### Which pressure gives Al4GaAsP4 (R3m) the minimum direct gap we want

The question here is at which pressure the minimum direct gap of Al4GaAsP4 (R3m) reaches 1.940 eV, within 0.020 eV. We answer it with PBEsol calculations in the unnamed plane-wave code. Only a fixed set of settings is available for runs, namely 0, 2, 4, 6 and 8 GPa.

The first run, at 0 GPa, gives 1.755 eV. The first run already used the setting at one end of the range, and the result came out too low. That leaves only the settings on one side, so the next run uses 2 GPa, which gives 1.850 eV.

A linear estimate based on the last two runs lands at about 3.9 GPa. The run at the nearest setting, 4 GPa, gives 1.935 eV. This is close enough to the target of 1.940 eV, which ends the search after three runs.

For reference, this is the full list of runs, oldest first:

| pressure (GPa) | minimum direct gap (eV) |
|---|---|
| 0 | 1.755 |
| 2 | 1.850 |
| 4 | 1.935 |